The aim is to identify, among 11 films that contain selenium, a crystal whose electron affinity is 3.5 eV within 0.1 eV. Calculations with LDA in CP2K 2026.2 are performed on one candidate at a time. The calculations rest on crystal structures obtained beforehand by relaxation with r2SCAN. The table below lists the band gap of every candidate, taken from earlier calculations.

| candidate | crystal structure | film | band gap (eV) |
|---|---|---|---|
| GaIn3Te2Se2(100) | C2 | 4.1 Å | 1.30 |
| LaSeF(11-20) | P6_3/mmc | 6.3 Å | 1.82 |
| CdPbSeS(11-20) | R3m | 8.1 Å | 1.37 |
| CdHg2Te2Se(11-20) | P3m1 | 9.2 Å | 0.89 |
| Cs2Se(001) | Pnma | 21.4 Å | 1.43 |
| Cd3Te2Se(010) | Imm2 | 20.2 Å | 0.76 |
| CaSe(001) | rock salt | 11.8 Å | 2.11 |
| SnSeS(110) | Imma | 5.3 Å | 0.77 |
| MgZn2Se3(11-20) | P3m1 | 8.1 Å | 2.01 |
| Cd2SeS(11-20) | P3m1 | 4.2 Å | 2.26 |
| Pb5Se2S3(11-20) | R-3m | 4.2 Å | 1.47 |

Among films that contain selenium, previous calculations indicate that a larger band gap generally accompanies a smaller electron affinity. The search is directed accordingly.

The first candidate is CdHg2Te2Se(11-20), and its electron affinity comes out at 4.4 eV. This result is too high, so a crystal with a larger band gap is taken next: CdPbSeS(11-20), whose band gap is 1.37 eV. It gives 3.7 eV. A linear estimate based on the last two calculations gives a band gap of approximately 1.51 eV. The search continues with Pb5Se2S3(11-20), whose band gap of 1.47 eV is the nearest available, and obtains 3.5 eV. The result matches the target of 3.5 eV, so this crystal is the one sought, found after three runs.